## Biaxial strain in the (0001) plane at which MgCdC2S6 (R-3) attains the wanted band gap

The biaxial strain in the (0001) plane at which the band gap of MgCdC2S6 (R-3) reaches 1.205 eV within 0.006 eV is sought. It is determined by r2SCAN calculations with GPAW. Only -0.5, 0, +0.5 and +1 % are supported as settings for new runs.

At 0 %, a value of 1.126 eV is obtained.

This is too low, and the direction is not yet known, so a second run is made at +1 %. It gives 1.202 eV. This result lies within the tolerance of the target value, so no further runs were made.